**Determination of the pressure at which Al2O3 (corundum) attains a specified volume per atom**

The task is to find the pressure at which Al2O3 (corundum) has a volume per atom of 8.16 Å³, to within 0.03 Å³. The answer is sought through LDA calculations in the unnamed code. Only the settings -2, -1, 0, 0.9, 2.1, 4.5, 9, 15, 22.5 and 30 GPa may be used for the runs.

The first calculation, at 0 GPa, yields 8.32 Å³.

It is known that pressure lowers the volume per atom. With the current value too high, the appropriate next setting is therefore 15 GPa, giving 7.90 Å³.

A linear estimate from the last two results places the target near 5.71 GPa. The closest setting that can be used is 4.5 GPa, which yields 8.18 Å³.

This falls within the tolerance of the target, so the search ends.

All runs are summarised in the table below, in chronological order.

| pressure (GPa) | volume per atom (Å³) |
|---|---|
| 0 | 8.32 |
| 15 | 7.90 |
| 4.5 | 8.18 |